The task is to find the biaxial strain in the (0001) plane that brings the density of ZrTiN2 (R-3m) to 6.385 g/cm³. A deviation of up to 0.010 g/cm³ is accepted. We use SevenNet-0 in SevenNet. Only the settings -3.6, -2.4, -1.2 and 0 % are available for runs.

A first run at 0 % gives 6.325 g/cm³. The value so far is too low. It is known that stretching a crystal usually lowers its density. The next run therefore used -2.4 % and gave 6.454 g/cm³. A straight line through the last two runs reaches the target at about -1.1 %. The nearest available setting is -1.2 %. It gives 6.384 g/cm³. This matches the target within the tolerance, so the search ends after three runs.